We look for the share of Ru replaced by Co that brings the distance to the site's neighbours of Ru (hcp) to 2.674 Å, allowing a deviation of 0.001 Å. Each run uses PBE in Quantum ESPRESSO 7.5. Runs are possible at 0, 2.78, 4.17 and 6.25 % and at no other setting.

We start at 4.17 %. The result is 2.666 Å. Since the result is too low and one point alone does not give a direction, a second run follows at 6.25 %. The result is 2.662 Å. A straight line through the last two runs reaches the target at about 0.0 %. The nearest available setting is 0 %, which gives 2.689 Å. Between 0 % and 4.17 % the value passes the target, so 2.78 % is chosen next. The result is 2.674 Å. No more runs are needed, since this result is within the tolerance of the target.